Density among crystals with the cubic perovskite structure that contain oxygen

Exercise: which of 13 crystals with the cubic perovskite structure that contain oxygen has a density of 6.80 g/cm³, within 0.20 g/cm³? The density is calculated one candidate at a time with revPBE in SIESTA.

Each candidate's mean atomic mass, known in advance, is given below.

| candidate | mean atomic mass (u) |
|---|---|
| SrNbO3 | 45.7 |
| BiFeO3 | 62.6 |
| LaAgO3 | 59.0 |
| BaTiO3 | 46.6 |
| BaSnO3 | 60.8 |
| SrZrO3 | 45.4 |
| ScGaO3 | 32.5 |
| SnSiO3 | 39.0 |
| PbTiO3 | 60.6 |
| CaSiO3 | 23.2 |
| SiPbO3 | 56.7 |
| KNbO3 | 36.0 |
| SrTaO3 | 63.3 |

Earlier results for crystals with the cubic perovskite structure that contain oxygen show that those with a higher mean atomic mass mostly have a higher density. This guides the choice of the next candidate.

1. The first candidate is CaSiO3. Its density comes out as 4.01 g/cm³.
2. The result is below target, so a higher mean atomic mass is called for. SrZrO3 has 45.4 u and comes out at 5.08 g/cm³.
3. The result falls short of the target. We therefore choose LaAgO3, whose mean atomic mass is higher (59.0 u), and obtain 6.89 g/cm³.

Since this agrees with the target 6.80 g/cm³, the crystal sought has been found.